# Tuning the density of ZrCd2 (I4/mmm) by biaxial strain in the (001) plane

At which biaxial strain in the (001) plane does the density of ZrCd2 (I4/mmm) reach 8.524 g/cm³, within 0.020 g/cm³? We answer this with calculations using PET-OMAD-S in UPET 0.3.1. Runs can be done at -3, -1.5, 0, +1.5 and +3 %, and at no other setting.

We start at 0 %. The result is 8.607 g/cm³. The next run uses +3 % and gives 8.450 g/cm³. This choice follows from two facts: the value so far is too high, and stretching a crystal usually lowers its density. The linear estimate from the last two runs is about +1.6 %. At +1.5 %, the nearest available setting, the result is 8.529 g/cm³. This is within the tolerance, so the search ends.